I sought, among 13 crystals that contain titanium, a crystal with a density of 10.1 g/cm³ within 0.3 g/cm³. The density was computed with PBEsol in VASP, one candidate at a time.

I list here the mean atomic mass of the candidates, a quantity already available for all of them.

```
candidate              mean atomic mass (u)
BaTiTe3 (P3m1)                       113.60
TiTa2CN2 (P-3m1)                      74.97
TiTaCu6 (Pmm2)                        76.26
TiTaO4 (P-4m2)                        48.80
SrTi2SnO6 (Fm-3m)                     39.81
TiPt7Si8 (Pm)                        102.38
BaTi2PbO6 (Pm)                        53.63
Ti3SiO8 (R-3)                         24.97
Ti3TaZn2Si2 (Fmm2)                    63.94
BaSrTi2O6 (R3m)                       41.67
Ti3CoSi4 (Pm)                         39.36
Ti2VMo2N5 (I4mm)                      40.86
TiPtPb (half-Heusler)                150.05
```

For crystals that contain titanium, previous results indicate that the density is mostly higher when the mean atomic mass is higher. This tells me which candidate to take next.

The first candidate is BaSrTi2O6, with a density of 5.6 g/cm³.

Since the value falls short of the target, the next candidate should have a higher mean atomic mass. I chose TiPt7Si8 (102.38 u) and obtained 11.4 g/cm³.

A straight line through the last two results puts the target at a mean atomic mass of about 88.77 u. Of the remaining candidates, TiTaCu6 comes nearest, at 76.26 u, and it gives 10.0 g/cm³.

This crystal is the one sought, and three runs were enough to find it.